At which biaxial strain in its plane does the mean nearest-neighbour distance of AlCuAsI (single layer) come to 2.500 Å, within 0.001 Å? We answer this with PBE calculations in GPAW. Calculations are available only at 0, +1.2, +2.4 and +4.8 %.

We begin at 0 %, which gives 2.488 Å. The value so far is too low. Since stretching a crystal usually moves its atoms apart, the next run used +2.4 %, which gave 2.500 Å. The result meets the target of 2.500 Å within the tolerance, ending the search after two runs.